## Finding the share of Cl replaced by Br that gives CdCl2 (P-4m2) the lattice parameter c I want

The aim is to locate the share of Cl replaced by Br for which the lattice parameter c of CdCl2 (P-4m2) comes to 5.227 Å within 0.030 Å, using PBE+D3(BJ) in Quantum ESPRESSO 7.5. Runs are only possible at 0, 25, 50, 75 and 100 %, so the answer has to come from one of those settings.

The first run, at 25 %, gives 5.466 Å. That is higher than wanted. To find out in which direction to move, a second run was done at 50 %, with the result 5.568 Å.

Reversing direction after a step the wrong way, the run at 0 % gives 5.236 Å. That is within the tolerance of the target, so the search stops here.

Here is the full list of runs, in the same order as I went through them above.

\begin{tabular}{lr}
\hline
share replaced (\%) & c (Å) \\
\hline
25 & 5.466 \\
50 & 5.568 \\
0 & 5.236 \\
\hline
\end{tabular}